This problem asks for the pressure that brings the mean nearest-neighbour distance of WMo6C7 (P-6m2) to 2.176 Å, within 0.001 Å. Each run is a MACE-MPA-0 calculation in MACE. A run may be performed at each of the settings 0, 2, 4 and 6 GPa, but at no other setting.

A first run is made at 4 GPa. It gives 2.180 Å.

The result so far is too high, and since pressure usually brings the atoms closer together, the setting 6 GPa is the appropriate next step. It gives 2.177 Å. This lies within the tolerance of the target value, and no further runs are needed.